The aim is a transverse strain of -0.30 % for CdSe (wurtzite), within 0.03 %, and the setting to vary is the strain along [0001] under uniaxial stress. Each run is a PBE calculation in GPAW. I can only run the calculation at -1, -0.5, +0.5 and +1 %, so I will restrict the search to these settings.

To start, I take -1 % and get 0.30 %. The value so far is too high. Since a crystal that is stretched in one direction usually shrinks across it, I move to +0.5 %, which gives -0.15 %. A linear estimate based on the last two runs points to about +1.00 %. At +1 %, the nearest available setting, the result is -0.29 %. That is within the tolerance, so I stop here.